Which of 13 crystals with the Heusler structure that contain nickel has a minimum optical phonon frequency of 130.84 cm⁻¹, within 3.00 cm⁻¹? We calculate the minimum optical phonon frequency with PBEsol in Quantum ESPRESSO, one candidate at a time.

Each candidate's mean nearest-neighbour distance has been calculated before. The values are listed below.

| candidate | mean nearest-neighbour distance (Å) |
|---|---|
| FeNi2Sb | 2.57 |
| ScGaNi2 | 2.58 |
| TaGaNi2 | 2.56 |
| Ti2NiMo | 2.63 |
| ScNi2Sn | 2.67 |
| ZrInNi2 | 2.70 |
| Ni2AgSi | 2.51 |
| LiNi2Sn | 2.56 |
| ScZn2Ni | 2.63 |
| Ni2AgSn | 2.63 |
| ScInNi2 | 2.68 |
| Co2NiGe | 2.42 |
| TiNi2Au | 2.57 |

In crystals with the Heusler structure that contain nickel, mean nearest-neighbour distance and minimum optical phonon frequency mostly move in opposite directions: a larger mean nearest-neighbour distance goes with a lower minimum optical phonon frequency. Earlier results show this, and we use it here. We start with ScNi2Sn. The result is 103.68 cm⁻¹. This is too low. So the next crystal should have a smaller mean nearest-neighbour distance. We take ScGaNi2, with mean nearest-neighbour distance 2.58 Å. It gives 132.38 cm⁻¹. The result is within the tolerance of the target. We have found the crystal.